Using LDA in SIESTA, we went through 9 crystals of space group Pa-3 one candidate at a time, looking for one with a transverse speed of sound of 4.9 km/s, within 0.1 km/s. The mean nearest-neighbour distance of each candidate is known from earlier calculations and is listed below.

```
candidate  mean nearest-neighbour distance (Å)
GeO2                                     1.922
PdTe2                                    2.716
HfSe2                                    2.651
RuSe2                                    2.464
TiS2                                     2.421
WS2                                      2.387
RuS2                                     2.247
HfS2                                     2.525
RuO2                                     1.963
```

We are guided by earlier results for crystals of space group Pa-3, in which a larger mean nearest-neighbour distance mostly came with a lower transverse speed of sound.

The search starts with RuS2, which gives 4.7 km/s.

To bring the result up, we pick a crystal with a smaller mean nearest-neighbour distance, namely RuO2 (1.963 Å), and obtain 4.6 km/s.

RuO2 does not follow the rule of thumb: its result lies further from the target, so the mean nearest-neighbour distance is not the whole story. The search continues. Since the value is too low, the next candidate should have a smaller mean nearest-neighbour distance. We chose GeO2, with 1.922 Å, and found 4.9 km/s.

This meets the target of 4.9 km/s within the tolerance, so the search ends with this crystal.